Tuning the volume per atom of TaNbAsP (Imm2) by biaxial strain in the (100) plane

I wanted to find the biaxial strain in the (100) plane at which TaNbAsP (Imm2) had a volume per atom of 16.779 Å³, to within 0.010 Å³, and ran PBE calculations in GPAW to find it. I was limited to runs at -0.5, 0, +0.5 and +1 %, so no intermediate settings were tried.

My first run was at +1 %. It gave 16.971 Å³. Since stretching a crystal usually gives it more volume and the current value was too high, the next run went to 0 %. That run gave 16.774 Å³. That was within the tolerance of the target, so the search stopped there.